At which biaxial strain in the (0001) plane does the minimum direct gap of GaAl3N4 (P3m1) come to 3.170 eV, within 0.020 eV? Calculations with PBEsol in VASP answer the question. Runs exist only at the following settings: -1.5, 0, +1.5 and +3 %.

We start at 0 % and obtain 3.299 eV. The result exceeds the target. To learn which way to move, we add a run at -1.5 % and get 3.337 eV. That step points the wrong way, so we try +1.5 %, on the other side, and obtain 3.176 eV. The result is close enough to the target, and no further run is needed.